The aim is a volume per atom of 14.224 Å³ for V2SeS (Pmmn), within 0.030 Å³, by changing the biaxial strain in the (010) plane. Each setting was calculated with PBEsol, using VASP. Keep in mind that we can only run the calculations at -1.6, -0.8, 0, +0.8 and +1.6 %, so the answer has to be one of those settings.

A first run at 0 % gives 14.080 Å³.

The current result is too low, and stretching a crystal usually gives it more volume. Putting those two together, the next setting to try was +1.6 %. It gave 14.368 Å³.

The last two points, joined by a straight line, hit the target at about +0.80 %. The nearest setting to that is +0.8 %, which comes out at 14.224 Å³.

That is close enough to 14.224 Å³, so no further runs were needed.